We search among 11 crystals that contain fluorine for one with a volume per atom of 10.913 Å³. A difference of 0.300 Å³ is allowed. Each candidate is calculated in turn with SevenNet-0 in SevenNet 0.13.0. The mean atomic mass is already known for every candidate. The table lists it.

| candidate | mean atomic mass (u) |
|---|---|
| Ga4N3F3 (Cm) | 37.79 |
| LaF3 (Pnma) | 48.98 |
| AlH2F (P4/mmm) | 12.00 |
| NbSb2O7F (Cmmm) | 42.49 |
| BePdF6 (R-3) | 28.68 |
| NaAsF6 (R-3) | 26.49 |
| CsSnF3 (cubic perovskite) | 61.72 |
| CdPtF6 (R-3m) | 52.68 |
| CaMg7O2F12 (Pm) | 21.37 |
| K5LiF6 (P-3m1) | 26.37 |
| NaIO2F2 (Cmcm) | 36.65 |

Among crystals that contain fluorine, a higher mean atomic mass mostly goes with a larger volume per atom. Earlier results show this. It guides our choice.

1. The first candidate is NaIO2F2. Its volume per atom comes out as 16.338 Å³.
2. Too high. We need a lower mean atomic mass, so we take AlH2F (12.00 u). It gives 11.037 Å³.

This crystal meets the target of 10.913 Å³. The search ends after two runs.